Adjusting share of Se replaced by Te to reach a target mean nearest-neighbour distance for TiSeS (single layer)

Which share of Se replaced by Te gives TiSeS (single layer) a mean nearest-neighbour distance of 2.4811 Å, within 0.0030 Å? Each run is an LDA calculation in VASP. Calculations can be done at 0, 25, 50, 75 and 100 % only.

Starting at 100 %, the result is 2.5074 Å. First run at an extreme setting: the value is too high. All remaining settings lie on one side of it. Next is 50 %, with a result of 2.4465 Å. On a straight line through the last two runs, the target falls at about 78 %. The run at 75 %, closest to that, gives 2.4813 Å. That is near enough to 2.4811 Å, so the search ends after three runs.